This search targets an in-plane stress of 1.5 GPa (within 0.2 GPa) for Sn2SeS3 (P3m1) by varying the biaxial strain in the (11-20) plane. All runs use PBE+D3(BJ) in VASP. Calculations were feasible at -3, -1.5, +1.5 and +3 % and at no other setting.

A first calculation at +1.5 % results in 1.1 GPa.
At this point my result was too low. It is known that more stretching needs more tensile stress, so the next setting I chose was +3 %, and it yielded 2.1 GPa.
No setting met the target. The target of 1.5 GPa lies between the results for +1.5 % and +3 %, which are neighbouring settings, but neither result is within the tolerance. The closest is +1.5 %, with 1.1 GPa. A linear interpolation between the two suggests the target would be reached at about +2.1 %.